Choice of biaxial strain in the (0001) plane for a target maximum zone-centre phonon frequency without LO shift of C (P6_3/mmc)

Runs with GFN1-xTB in tblite 0.8.0 determine at which biaxial strain in the (0001) plane the maximum zone-centre phonon frequency without LO shift of C (P6_3/mmc) comes to 1250 cm⁻¹, within 9 cm⁻¹. Calculations are available only at 0, +1, +2 and +3 %.

Starting at +1 %, the result is 1365 cm⁻¹. The value is too high. With a single run the direction is unclear, so a second run is made at 0 %. It gives 1426 cm⁻¹. A straight line through the two latest results meets the target near +2.9 %, so +3 % is run next. It gives 1249 cm⁻¹. This lies within the tolerance, and the search is complete.

The table lists every run above in the order carried out.

| strain (%) | max. phonon at Γ, no LO shift (cm⁻¹) |
|---|---|
| 1 | 1365 |
| 0 | 1426 |
| 3 | 1249 |